At which biaxial strain in the (0001) plane does the density of Si2Ge3C (P3m1) reach 4.279 g/cm³, within 0.005 g/cm³? Calculations with PBE in VASP 6.6.1 answer this. The available settings are limited to -1.5, -1, -0.5 and 0 %.

Starting at 0 % gives 4.209 g/cm³.
The current value is too low. It is known that stretching a crystal usually lowers its density. The next setting is therefore −0.5 %, giving 4.247 g/cm³.
The last two runs, joined by a straight line, put the target at about −0.92 %. The run at −1 %, nearest available, gives 4.281 g/cm³.
This is within the tolerance. The search is complete after three runs.